Finding the biaxial strain in the (100) plane that gives Cu2SiSe3 (Cc) the wanted density

At which biaxial strain in the (100) plane does the density of Cu2SiSe3 (Cc) reach 4.95 g/cm³, within 0.02 g/cm³? We answer this with PET-OMat-S calculations in UPET 0.3.1. We pick the answer from 0, +1.5, +3 and +4.5 %, because those are the only settings we can run.

We start at 0 % and get 5.10 g/cm³. The current value is too high. Physics tells us that stretching a crystal usually lowers its density. On that basis we pick +1.5 % next and get 5.00 g/cm³. The direction is right but the step falls short. A run at +3 % gives 4.89 g/cm³. We find no setting that hits 4.95 g/cm³. The results for +1.5 % and +3 % sit on either side of it, both outside the tolerance. Of the two, +1.5 % is closer, with 5.00 g/cm³. A straight line through both results crosses 4.95 g/cm³ near +2.2 %.